### Finding the pressure that gives ZnTe (zinc blende) the right minimum direct gap

To settle which pressure yields a minimum direct gap of 1.95 eV for ZnTe (zinc blende), within 0.02 eV, a series of r2SCAN calculations was run in GPAW 26.7.0. Because runs can only be performed at 0, 1, 2 and 4 GPa, the question comes down to choosing among these settings.

Starting at 0 GPa, the calculation returns 1.86 eV.

The search began at the edge of the range, where the result turned out too low. That narrowed the options to settings on one side only, and the following run, with 1 GPa, gives 1.96 eV.

With that, the target of 1.95 eV is met within the tolerance, and two runs turned out to be enough.

Judging by interpolation between the runs, exactly 1.95 eV lies at around 0.90 GPa.